The question for AuSbO2 (R-3m) is which pressure puts its lattice parameter c at 18.71 Å, allowing 0.01 Å either way. We find out with MACE-MPA-0 calculations in MACE. The settings available for the runs were 0, 2.5, 5 and 10 GPa, and no others.

Starting with 0 GPa, we get 18.78 Å.

The value so far is too high. Since pressure usually shortens the lattice parameters, the next setting should lie on the side that corrects this, so we try 5 GPa, which gives 18.71 Å.

That meets the target: at 5 GPa the value is 18.71 Å, after two runs in total.